## Which of the crystals of four elements has the desired density?

One at a time, 13 crystals of four elements are examined with LAK in VASP to find a crystal whose density comes to 11.364 g/cm³, within 0.200 g/cm³. The table below gives the known mean atomic mass of every candidate.

| candidate | mean atomic mass (u) |
|---|---|
| ZrHf2SiO8 (P-42m) | 50.36 |
| AlGaIn4N6 (P3) | 53.34 |
| ZrHfGe2O6 (Pmm2) | 51.10 |
| Ti2SnPb3O9 (Cm) | 65.34 |
| Ti3Fe6Sn2C (P-3m1) | 60.68 |
| Zr2HfCN2 (P3m1) | 66.83 |
| TaNbCN (Pm) | 74.97 |
| In4SbAsP2 (R3m) | 89.74 |
| AlInCdO4 (R3m) | 45.46 |
| InAuPd3Sn (P3m1) | 124.96 |
| W2SiGeO8 (C2/m) | 49.70 |
| WMoSi2Ge2 (Cmmm) | 80.20 |
| Al3Ga2As2P3 (R3m) | 46.32 |

For crystals of four elements, earlier work suggests a general tendency: where the mean atomic mass is higher, the density is mostly higher as well. The search makes use of this.

For Zr2HfCN2, the first crystal examined, the result is 8.877 g/cm³.

The last result lies below the target, which points to a crystal with a higher mean atomic mass. WMoSi2Ge2, at 80.20 u, produces 9.205 g/cm³.

Too low, then. Moving to a higher mean atomic mass leads to In4SbAsP2 (89.74 u), for which the calculation returns 4.952 g/cm³.

With In4SbAsP2, the value moved in the wrong direction, a reminder that the mean atomic mass is only a rough guide. The search proceeds. With the value below the target, InAuPd3Sn is chosen for its higher mean atomic mass of 124.96 u. Its result is 11.230 g/cm³.

That matches the target of 11.364 g/cm³, so this crystal is the one being looked for.